## Biaxial strain in the (0001) plane and the volume per atom of InAgAu3 (P3m1)

This entry tracks a search over biaxial strain in the (0001) plane for InAgAu3 (P3m1). The target is a volume per atom of 19.10 Å³ within 0.02 Å³, and each run uses LDA in VASP. Of all possible settings, only -2, -1, 0, +1 and +2 % can be used in a run.

The search starts at +1 %, which gives 19.49 Å³.

Current result is too high, and stretching a crystal usually gives it more volume. That points to 0 %, which comes out at 19.28 Å³.

The target should fall at about −0.9 %, going by a straight line through the last two runs. −1 % is the nearest available choice and gives 19.09 Å³.

This meets the tolerance. Search finished.